The task: find the biaxial strain in the (001) plane at which Gd2Sn2O7 (Fd-3m) has a mean nearest-neighbour distance of 2.1010 Å, give or take 0.0020 Å. Calculations with rigid-ion Morse, run in LAMMPS, will answer it. For this question, the allowed settings are -4.5, -3, -1.5 and 0 %. A run at any other setting is not possible.

The first calculation, at −4.5 %, gives 2.0587 Å. So far the value is too low. Since stretching a crystal usually moves its atoms apart, the next setting should lie on the side this points to, so we try −3 %. It gives 2.0725 Å. A straight line through the last two runs reaches the target at about +0.1 %. The nearest available setting is 0 %, which gives 2.1016 Å. This result is close enough to the target of 2.1010 Å, and the search stops here after three runs.